### Finding the pressure that gives Si3Ge3N8 (Cc) the wanted minimum direct gap

So, for Si3Ge3N8 (Cc), we're looking for the pressure where the minimum direct gap comes out at 4.0 eV, within 0.1 eV. Each run is an LDA calculation in GPAW 26.7.0. For the structures, we used ones already relaxed with r2SCAN, a separate method from the one used here. Before guessing, remember that the setting can only be 0, 5, 10 and 20 GPa, because those are the runs we are able to do.

We start at 0 GPa and get 3.6 eV.

Because the first run used an extreme setting and undershot, every remaining candidate lies on the same side. Next up is 10 GPa, and it comes out at 4.0 eV. Here the result is inside the tolerance, and the search is done after two runs.